I looked for the pressure at which the lattice parameter c of Zn3CdSe2S2 (P3m1) hits 13.01 Å (tolerance 0.02 Å), using PET-OMAD-S in UPET. Runs are only available at 0, 2, 4, 6 and 8 GPa.

First run at 0 GPa, result 13.11 Å. The value is too high, and since pressure usually shortens the lattice parameters, the next run uses 2 GPa. It gives 13.00 Å. That meets the target of 13.01 Å within the tolerance, so no further runs are needed.